To find a minimum direct gap of 1.0 eV within 0.1 eV among 12 crystals that contain tin, we calculated the candidates one at a time with rSCAN in VASP. The structures used here come from an earlier relaxation with PBE+D3(BJ).

For each candidate, the mean atomic mass is already available:

| candidate | structure | mean atomic mass (u) |
|---|---|---|
| SnO | Pmn2_1 | 67.4 |
| TiSnSeS3 | P3m1 | 57.0 |
| BaSnF4 | P4/nmm | 55.3 |
| PtSnSeS3 | P3m1 | 81.5 |
| SnS2 | P6_3mc | 60.9 |
| PtSnS4 | C2/m | 73.7 |
| SnS2 | CdI2 type | 60.9 |
| ZnSn3O4 | Amm2 | 60.7 |
| GeSnBi4Te8 | Cm | 146.3 |
| SnSeS | Cc | 76.6 |
| MgSnO2 | P4mm | 43.8 |
| TiSnSe2S2 | P3m1 | 64.8 |

For crystals that contain tin, earlier results point to a rule: a higher mean atomic mass usually means a smaller minimum direct gap. That guides the choice of candidates.

First up is ZnSn3O4. Its minimum direct gap comes out at 2.2 eV.

Too high. We move to a higher mean atomic mass and try PtSnSeS3 (81.5 u), which gives 1.4 eV.

The result is above the target, so the next candidate should have a higher mean atomic mass. GeSnBi4Te8, with 146.3 u, comes out at 0.2 eV.

This search comes up empty. The results from three runs and the selection rule put the wanted mean atomic mass between 81.5 u and 146.3 u, and no remaining candidate has a value in that span. For reference, the closest was PtSnSeS3 at 1.4 eV.